For CePt (Cmcm), the volume per atom depends on the strain along [100] under uniaxial stress. The aim is to find the setting that gives 23.605 Å³ within a tolerance of 0.009 Å³, and PET-OMat-S calculations in UPET 0.3.1 are used for this. Calculations can be carried out at the following settings only: 0, +1.2, +2.4 and +3.6 %.

First, the calculation is carried out at +1.2 %. The result is 23.673 Å³.
The next setting is fixed by the observation that stretching a crystal usually gives it more volume. As the present value is too high, the run is made at 0 %. It gives 23.605 Å³.
Since this lies within the tolerance, no further run is needed.